Finding a crystal with a wanted work function among films that contain silicon

Which of 14 films that contain silicon has a work function of 4.29 eV, within 0.04 eV? We compute the work function one candidate at a time with r2SCAN in VASP 6.6.1.

From earlier calculations, the candidates have the following mean nearest-neighbour distances:

```json
[
  {"candidate": "TiIrSi2(001)", "crystal structure": "P2_1/m", "film": "18.1 Å", "mean nearest-neighbour distance (Å)": 2.4208},
  {"candidate": "HfTiSiGe(010)", "crystal structure": "P2_1/m", "film": "3.7 Å", "mean nearest-neighbour distance (Å)": 2.5804},
  {"candidate": "TiSiGe(010)", "crystal structure": "Fdd2", "film": "6.5 Å", "mean nearest-neighbour distance (Å)": 2.5953},
  {"candidate": "WSi2(110)", "crystal structure": "I4/mmm", "film": "6.8 Å", "mean nearest-neighbour distance (Å)": 2.5253},
  {"candidate": "NiPtSiGe(010)", "crystal structure": "P2_1/m", "film": "7.1 Å", "mean nearest-neighbour distance (Å)": 2.3096},
  {"candidate": "BaAlSi(11-20)", "crystal structure": "P-6m2", "film": "8.6 Å", "mean nearest-neighbour distance (Å)": 2.7977},
  {"candidate": "Ni2SiGe(010)", "crystal structure": "Pmc2_1", "film": "5.6 Å", "mean nearest-neighbour distance (Å)": 2.2586},
  {"candidate": "TiTa2Si3Ge3(001)", "crystal structure": "C2", "film": "13.3 Å", "mean nearest-neighbour distance (Å)": 2.5946},
  {"candidate": "CrSi2(0001)", "crystal structure": "P6_222", "film": "6.3 Å", "mean nearest-neighbour distance (Å)": 2.4010},
  {"candidate": "NbSi3C4(11-20)", "crystal structure": "R3m", "film": "4.7 Å", "mean nearest-neighbour distance (Å)": 1.8473},
  {"candidate": "PtIrSiGe(100)", "crystal structure": "Pmn2_1", "film": "7.2 Å", "mean nearest-neighbour distance (Å)": 2.3730},
  {"candidate": "CoPtSiGe(100)", "crystal structure": "Pmn2_1", "film": "7.0 Å", "mean nearest-neighbour distance (Å)": 2.2921},
  {"candidate": "ZrCuSiP(100)", "crystal structure": "P4/nmm", "film": "5.3 Å", "mean nearest-neighbour distance (Å)": 2.4315},
  {"candidate": "HfSi(001)", "crystal structure": "Pnma", "film": "5.2 Å", "mean nearest-neighbour distance (Å)": 2.5426}
]
```

For films that contain silicon, earlier results mostly pair a larger mean nearest-neighbour distance with a smaller work function, and this guides the search.

1. First up is ZrCuSiP(100): 4.72 eV.
2. Since the value is too high, we pick TiSiGe(010) with its larger mean nearest-neighbour distance (2.5953 Å) and obtain 3.98 eV.
3. A linear estimate from the last two results points to a mean nearest-neighbour distance near 2.5267 Å, so we take WSi2(110) (2.5253 Å), the nearest remaining, and get 4.32 eV.

The result is within tolerance, so this is the crystal sought, and the search ends after three runs.